## ZnPb3S4 (R-3m): setting the mean nearest-neighbour distance through the choice of pressure

I searched for the pressure that gives ZnPb3S4 (R-3m) a mean nearest-neighbour distance of 2.8205 Å, accepting a deviation of 0.0040 Å. All runs used PET-OMat-S with UPET. Runs are possible at 0, 2, 4 and 6 GPa and at no other settings.

At 0 GPa, the calculation gives 2.8545 Å. Because pressure usually brings the atoms closer together, and the current value is too high, the appropriate next step is 2 GPa. The run there gives 2.8224 Å. This lies within the tolerance, so the search ends here.